Picking one of the crystals of three elements by its maximum zone-centre phonon frequency without LO shift

The task is to find, among 11 crystals of three elements, a crystal whose maximum zone-centre phonon frequency without LO shift is 688 cm⁻¹ within 20 cm⁻¹. The calculations use PET-MAD-S 1.6 in UPET. They are done one candidate at a time. For each candidate, earlier calculations provide the volume per atom. These values are collected below.

| candidate | structure | volume per atom (Å³) |
|---|---|---|
| VTlF8 | Amm2 | 13.34 |
| TaNb2C3 | Immm | 11.28 |
| W2MoN3 | R3 | 11.85 |
| Si4Ge7Sn3 | R3m | 24.46 |
| Re3MoO12 | P4/mmm | 13.24 |
| Na3YF6 | P2_1/c | 14.04 |
| ScTaC2 | R-3m | 11.77 |
| MgSnN2 | R3m | 14.11 |
| K4AsF | R-3m | 29.66 |
| Cd2SnTe3 | I4/mmm | 29.49 |
| CaWS4 | I4_1/a | 24.07 |

For crystals of three elements, volume per atom and maximum zone-centre phonon frequency without LO shift tend to move in opposite directions. A larger volume per atom mostly means a lower maximum zone-centre phonon frequency without LO shift. This trend steers the search.

Starting with Cd2SnTe3, we obtain 119 cm⁻¹.

Below the target, so we move to a smaller volume per atom. Re3MoO12 (13.24 Å³) yields 1049 cm⁻¹.

We are above the target. We pick a crystal with a larger volume per atom. That is CaWS4, with 24.07 Å³, and it gives 472 cm⁻¹.

The result is too low. MgSnN2 has a smaller volume per atom, namely 14.11 Å³. It comes out at 697 cm⁻¹.

This crystal is the one sought. The search took four runs.